This workflow looks for the isotropic strain that brings the pressure of YSi (rock salt) to 4.4 GPa, allowing a deviation of 0.4 GPa, and answers the question with r2SCAN calculations in the unnamed code. Runs are possible only at the following settings: -2.68, -2.29, -1.88 and +5.73 %.

A first calculation at +5.73 % yields -8.4 GPa.
The latest result is too low. The next setting is taken from the side indicated by the fact that compressing the lattice raises the pressure, so the search proceeds to -1.88 %, where the value is 4.3 GPa.
This meets the target within the allowed tolerance, and the search ends with two runs in total.